Which of 14 crystals of space group C2 has an effective hole mass of 2.4 mₑ, within 0.1 mₑ? The effective hole mass is calculated with PBE in VASP 6.6.1, one candidate at a time. The band gap of each candidate is known from earlier calculations:

| candidate | band gap (eV) |
|---|---|
| Zr3SiGe2N8 | 1.6 |
| SrHfAl6O12 | 3.4 |
| AlIn7As2P6 | 0.4 |
| GaInTeS | 0.7 |
| ZnGa4HgS8 | 1.6 |
| MgZn2Cd3Hg2Te8 | 0.5 |
| YSc2AlGaInN6 | 1.7 |
| Al5In3As2P6 | 1.6 |
| CdSi2SnO7 | 2.6 |
| HfAg4SnPb2Se8 | 0.7 |
| V2ZnO6 | 2.4 |
| Ga3In2P5 | 1.0 |
| LaTa2AlS8 | 0.9 |
| Mg2Te3C2O3 | 1.2 |

Guide for the choice: in earlier results for crystals of space group C2, the effective hole mass was mostly larger where the band gap was larger.

We start with Ga3In2P5 and obtain 0.2 mₑ. The value falls short of the target, so the next candidate has a larger band gap. CdSi2SnO7, at 2.6 eV, gives 1.9 mₑ. A straight line through the last two results gives a target band gap of about 3.1 eV. SrHfAl6O12, at 3.4 eV, is the closest one left and yields 3.1 mₑ. No crystal was found. Judging by the results and the search rule, the band gap should lie between 2.6 eV and 3.4 eV, yet every remaining candidate falls outside this interval. Closest was CdSi2SnO7, with 1.9 mₑ.